The mean nearest-neighbour distance of W3MoS8 (Imm2) as a function of biaxial strain in the (010) plane: locating a target value

We look for the biaxial strain in the (010) plane that brings the mean nearest-neighbour distance of W3MoS8 (Imm2) to 2.401 Å, allowing a tolerance of 0.001 Å. The calculations use SevenNet-0+D3(BJ) in SevenNet 0.13.0. Calculations are available only at -3, -2, -1 and 0 %, so the answer has to be one of these settings.

The search opens with a run at 0 %, which gives 2.407 Å. -1 % is the next choice: the value is too high, and stretching a crystal usually moves its atoms apart. It yields 2.401 Å. This is within the tolerance, so the search ends here.